**Reaching a target mean nearest-neighbour distance in Ba2ScNbO6 (P4/mmm) by adjusting the strain along [110] under uniaxial stress**

The question is at which strain along [110] under uniaxial stress the mean nearest-neighbour distance of Ba2ScNbO6 (P4/mmm) reaches 2.1648 Å, within 0.0005 Å. Calculations with PBEsol in VASP 6.6.1 are used to answer it. No settings other than 0, +1, +2 and +3 % can be run.

Starting at +3 %, the calculation returns 2.1721 Å. The value so far is too high. It is known that stretching a crystal usually moves its atoms apart. The next run therefore uses +2 %, which gives 2.1683 Å. Drawing a straight line through the two latest points places the target near +1.1 %. The run is made at +1 %, the nearest available setting, and gives 2.1647 Å. With this value the target is reached within the tolerance. The search is complete.